## The effective hole mass of crystals that contain germanium and the search for a target value

The task here is to find, among 12 crystals that contain germanium, a crystal whose effective hole mass is 0.943 mₑ within 0.090 mₑ. Each candidate is calculated in turn with PBEsol in GPAW 26.7.0.

For each candidate, the band gap is already known from earlier calculations, and we list it below.

| candidate | structure | band gap (eV) |
|---|---|---|
| Zn2GeO3 | P6_3mc | 0.761 |
| SiGe | C2/c | 0.430 |
| Si4GeSn3C8 | R3m | 0.847 |
| Li2GePbSe4 | I-4 | 0.643 |
| GeSnF4 | C222_1 | 3.418 |
| MgAg2GeS4 | I-4 | 1.092 |
| ZrGeO4 | Pmma | 2.360 |
| Si22GeSn | P1 | 0.373 |
| ZnGe2SnO7 | C2 | 2.036 |
| Ge2SnS4O2 | P1 | 1.481 |
| Si7GeC8 | F-43m | 1.333 |
| Zn3CdSi2Ge2O12 | P1 | 2.428 |

To guide the choice, we rely on earlier results for crystals that contain germanium: in these, a larger band gap is mostly found together with a larger effective hole mass.

Starting with MgAg2GeS4, we obtain an effective hole mass of 0.546 mₑ. This is too low, so the next candidate should have a larger band gap. We take Ge2SnS4O2, with a band gap of 1.481 eV, and obtain 0.954 mₑ. This is close enough to the target of 0.943 mₑ, so this is the crystal we set out to find.